**A search over the pressure for a desired density in BaTi2PbO6 (P4/mmm)**

The aim is to determine the pressure at which the density of BaTi2PbO6 (P4/mmm) reaches 7.362 g/cm³ to within 0.030 g/cm³. The question is addressed through calculations with optB88-vdW in SIESTA 5.4.2. Runs were possible at 0, 5, 10 and 15 GPa only, and the discussion below is confined to these settings.

Beginning at 0 GPa, the first run returns 6.990 g/cm³. At 10 GPa, the calculation gives 7.356 g/cm³. This setting was selected because the preceding value was too low and because pressure raises the density. As this value is within the tolerance of the target, the search is concluded, having required two runs in total.